The aim is to find the strain along [100] under uniaxial stress at which FeNiBi2 (Cmmm) has a uniaxial stress of 0.9 GPa, to within 0.1 GPa. Calculations use MACE-MPA-0 in MACE. Only the settings -2.4, -1.2, +1.2 and +2.4 % can be computed, and the search is restricted to them.

A first run at -2.4 % yields -1.9 GPa.

The value so far is too low. Since more stretching needs more tensile stress, the next run moves to +1.2 %. It gives 0.7 GPa.

The value moved toward the target without reaching it. At +2.4 %, further on, the result is 1.3 GPa.

The search ends without a match. Settings +1.2 % and +2.4 % are neighbours, and their results enclose 0.9 GPa, yet both fall outside the tolerance. Closest is +1.2 % at 0.7 GPa. Linear interpolation puts the target near +1.6 %.